Question: which of the 11 crystals of space group Cmcm reaches a Debye temperature of 396.5 K, within 20.0 K? It is answered by calculating one candidate at a time with PBEsol in VASP. Given data: the mean nearest-neighbour distance of every candidate, taken from earlier calculations.

```
candidate,mean nearest-neighbour distance (Å)
InI,3.2061
HfAl,2.7372
LiTi2N3,1.9327
CsAgO,2.3394
TiSi,2.4554
Li4SiO4,1.7765
CaGe,2.8232
CaSi,2.7418
Si3Ge,2.3600
Ni2W,2.5132
CaSn,3.0619
```

Since earlier results for crystals of space group Cmcm mostly pair a larger mean nearest-neighbour distance with a lower Debye temperature, this trend directs the search.

Starting with InI, the result is 140.6 K.

Since the value is too low, the search moves to a smaller mean nearest-neighbour distance. The choice is HfAl (2.7372 Å), which gives 361.2 K.

That is too low, so a crystal with a smaller mean nearest-neighbour distance comes next: Ni2W, with a mean nearest-neighbour distance of 2.5132 Å. It gives 401.7 K.

Here the crystal meets the target of 396.5 K, and no further candidates need checking.